Locating the pressure at which CoHSe2 (Cmcm) reaches a target mean nearest-neighbour distance

Calculations with PBEsol in SIESTA 5.4.2 determine the pressure at which CoHSe2 (Cmcm) has a mean nearest-neighbour distance of 2.06 Å, to within 0.01 Å. The available settings are limited to 0, 2.5, 5 and 10 GPa.

The search begins at 10 GPa, with a result of 2.00 Å. Current result: too low. Because pressure usually brings the atoms closer together, the search moves to 5 GPa. Result: 2.03 Å. The last two runs, joined by a straight line, put the target near 0.0 GPa. The run at 0 GPa, the closest setting available, gives 2.06 Å. This meets the target of 2.06 Å within tolerance, so no further runs are needed.